Finding the biaxial strain in the (001) plane that gives La (fcc) a chosen strain normal to the plane

The question here is at which biaxial strain in the (001) plane the strain normal to the plane of La (fcc) reaches −1.22 %, within 0.10 %. We answer it with PBEsol calculations in VASP 6.6.1. The list of possible settings is short: -2, -1, +1 and +2 %. Nothing outside that list can be run.

A first run at −1 % gives 0.64 %. Here the physics tells us where to go: a crystal that is stretched in a plane usually gets thinner across it. Our value is too high, so we step to +2 % and get −1.27 %. This is close enough to −1.22 %, and we can stop after two runs. Between the runs, we can interpolate: exactly −1.22 % would come at about +1.92 %.